**Identification of a crystal with a specified effective electron mass among crystals that contain gallium**

The objective was an effective electron mass of 0.301 mₑ, within 0.007 mₑ, from one of 9 crystals that contain gallium. Candidates were calculated one after another in VASP 6.6.1 with HLE16. Structural relaxation had been done separately, with r2SCAN.

The table below records the band gap of each candidate, as obtained in earlier calculations.

| candidate | band gap (eV) |
|---|---|
| Ga6SbAsP4 (C222) | 1.276 |
| YAl2Ga3N6 (P-4m2) | 2.544 |
| Al3GaC3 (Pm) | 1.522 |
| ScAl2Ga3N6 (P-4m2) | 3.115 |
| AlGaCu2Te2Se2 (C2) | 1.373 |
| Al3Ga5C6 (Pm) | 0.999 |
| Mg2GaAgS4 (I-42m) | 3.473 |
| Mg2GaAuS4 (I-42m) | 2.654 |
| Al2Ga3InN6 (P-4m2) | 2.206 |

The candidates were ordered using a trend found in earlier results for crystals that contain gallium: those with a larger band gap mostly had a larger effective electron mass.

The initial candidate, YAl2Ga3N6, yielded an effective electron mass of 0.336 mₑ. To bring the value down, a smaller band gap was needed. Al3GaC3, at 1.522 eV, was calculated and returned 0.298 mₑ. This crystal fulfilled the target, 0.301 mₑ, and the search ended after two runs.